Here the aim is to find, among 10 crystals that contain gallium, one with a minimum direct gap of 0.217 eV, within 0.050 eV. The calculations use WC in FLEUR MaX-R8.1 and cover one candidate at a time. The structures used here come from an earlier relaxation with r2SCAN.

The mean atomic mass is already known for all candidates. It is given in the table below.

<table>
<tr><th>candidate</th><th>structure</th><th>mean atomic mass (u)</th></tr>
<tr><td>Al2GaInN4</td><td>Pm</td><td>36.8</td></tr>
<tr><td>Al2Ga2SbP3</td><td>Pm</td><td>51.0</td></tr>
<tr><td>GaCuO2</td><td>R-3m</td><td>41.3</td></tr>
<tr><td>Ga2CdS4</td><td>spinel</td><td>54.3</td></tr>
<tr><td>Al2GaP3</td><td>P3m1</td><td>36.1</td></tr>
<tr><td>GaIn3N4</td><td>R-3m</td><td>58.8</td></tr>
<tr><td>GaAgSnS4</td><td>I-4</td><td>60.6</td></tr>
<tr><td>Al3GaSb2As2</td><td>Pm</td><td>68.0</td></tr>
<tr><td>GaAgTe2</td><td>I-42d</td><td>108.2</td></tr>
<tr><td>GaAs</td><td>zinc blende</td><td>72.3</td></tr>
</table>

Among crystals that contain gallium, the mean atomic mass and the minimum direct gap mostly move in opposite directions. So a higher mean atomic mass points to a smaller minimum direct gap. This guides the next choice.

First, Al2Ga2SbP3 is calculated. The result is 0.542 eV. The value is too high. So the search moves to a higher mean atomic mass. The next candidate is GaIn3N4 (58.8 u), which gives 0.307 eV. A linear estimate from the last two results places the target near a mean atomic mass of 61.8 u. The closest remaining candidate is GaAgSnS4 (60.6 u). It gives 1.438 eV. Against the rule of thumb, GaAgSnS4 moved the result away from the target. So the mean atomic mass is only a rough guide. The search goes on. Since the result is too high, the next candidate has a higher mean atomic mass: GaAgTe2, at 108.2 u, giving 0.213 eV. The value is close enough to 0.217 eV. This crystal is therefore the answer.